### Biaxial strain in the (11-20) plane required for a target band gap in Si (P6_3/mmc)

Calculations with mBJ, carried out in VASP, were used to determine the biaxial strain in the (11-20) plane at which the band gap of Si (P6_3/mmc) equals 0.872 eV within 0.050 eV. The geometries used here were obtained from an earlier relaxation with r2SCAN. Results exist for the settings -3.6, -2.4, -1.2 and 0 % only. Intermediate settings were not computed.

At -2.4 %, the initial calculation yields 0.533 eV. The value is lower than required. A second run, at 0 %, is needed to see which way it changes, and it gives 1.125 eV. From the last two points, a linear estimate puts the target at roughly -1.0 %. The nearest setting is -1.2 %, where the result is 0.839 eV. This value lies within the tolerance of the target, and the search stops after three runs.